# Finding the pressure that gives Al4GaBN6 (Cm) a target minimum direct gap

Which pressure brings the minimum direct gap of Al4GaBN6 (Cm) to 4.978 eV, within 0.020 eV? Calculations with HSE06@PBE in GPAW can answer this. The crystal structures had been relaxed with PBE before these calculations. No settings other than 0, 3, 6 and 9 GPa can be used for the runs.

At 0 GPa, the calculation gives 4.762 eV.

An extreme setting was used first, and the value it produced is too low. The remaining options are all on one side, so the next run is at 6 GPa, with the result 4.971 eV. This agrees with 4.978 eV within the tolerance, so no further runs are needed.